Which of the crystals that contain sodium has the wanted band gap

The target is a band gap of 3.507 eV, within 0.200 eV, and the candidates are 11 crystals that contain sodium. Calculations with PBEsol in GPAW 26.7.0 are run for one of them at a time.

Before choosing, we list the formation energy of each candidate, which earlier calculations have already provided.

```
candidate         formation energy (eV/atom)
Na3N (P6/mmm)                         0.2550
NaAu3 (Fm-3m)                        -0.0953
Na6AsN (P-6m2)                        0.0069
Na2PtS2 (Immm)                       -0.8708
NaLuS2 (R-3m)                        -1.8622
NaAsCO (R3m)                         -0.3337
Na4WMoO8 (F-43m)                     -2.1274
Na2LiSb (P6_3mc)                     -0.4439
K3NaSe2O6 (P-3)                      -1.4957
KNaBr2 (P-3m1)                       -1.7432
Na3SiH7 (P4/mbm)                     -0.1283
```

Earlier results for crystals that contain sodium show that those with a higher formation energy mostly have a smaller band gap, and this guides the choice.

1. Our first choice is Na6AsN. The result is 0.000 eV.
2. The result falls short of the target. Next comes NaLuS2, with a lower formation energy of -1.8622 eV/atom, and it gives 2.085 eV.
3. Since the value is too low, we pick a candidate with a lower formation energy. That is Na4WMoO8, at -2.1274 eV/atom, which yields 4.552 eV.

After three runs, the search ends without a match. Going by the results so far and the rule we used to guide the search, the crystal we want should have a formation energy between -2.1274 eV/atom and -1.8622 eV/atom. None of the untried candidates lies in that interval. The closest result was that of Na4WMoO8, at 4.552 eV.